**Which pressure gives MgZn2SnO4 (P-42m) the wanted lattice parameter c**

Target: a lattice parameter c of 4.622 Å ± 0.010 Å for MgZn2SnO4 (P-42m), by adjusting the pressure. Calculations: PBE, VASP 6.6.1. The calculations can be run at 0, 4, 8 and 12 GPa and at no other settings.

The search begins at 0 GPa, with a result of 4.752 Å.

So far the result is too high. It is known that pressure usually shortens the lattice parameters, so 8 GPa is the next setting to try. It gives 4.620 Å.

With 4.620 Å at 8 GPa, the target of 4.622 Å is reached after two runs.